We look for the pressure that gives Li3SeS2 (P4/mmm) a lattice parameter c of 10.05 Å, to within 0.04 Å. Each run is a PET-OMat-S calculation in UPET. Each run must use one of the listed settings. These are 0, 5, 10, 15 and 20 GPa.

First try: 0 GPa. This gives 11.04 Å. We know that pressure usually shortens the lattice parameters. The current value is too high. This points to 10 GPa as the next setting. The result is 10.35 Å. Draw a straight line through the last two results. It hits the target at about 14.3 GPa. We run the nearest setting, 15 GPa, and get 10.13 Å. That step went the right way, but not far enough. So 20 GPa, further on, comes next. It gives 9.94 Å. At this point the search stops. Neither 15 GPa nor 20 GPa is within the tolerance, although 10.05 Å lies between their results. The two are neighbours. Closest is 15 GPa, with 10.13 Å. Interpolating linearly gives about 17.1 GPa for the target.